To determine at which biaxial strain in the (0001) plane the band gap of HfSeS (P3m1) comes to 0.358 eV (within 0.010 eV), we performed a series of PBEsol+SOC calculations with GPAW 26.7.0. The geometries were taken from earlier relaxations performed with PBE+D3(BJ). Runs can be carried out only at -0.5, 0, +0.5 and +1 %, with no intermediate settings.

At 0 %, the initial run returns 0.287 eV. The result lies below the target. Because the direction of change is not yet known, a second run at +0.5 % was performed, which gives 0.362 eV.

The run at +0.5 % gives 0.362 eV and thus meets the target, which completes the search after two runs. Interpolated between the runs, the setting giving precisely 0.358 eV lies at about +0.473 %.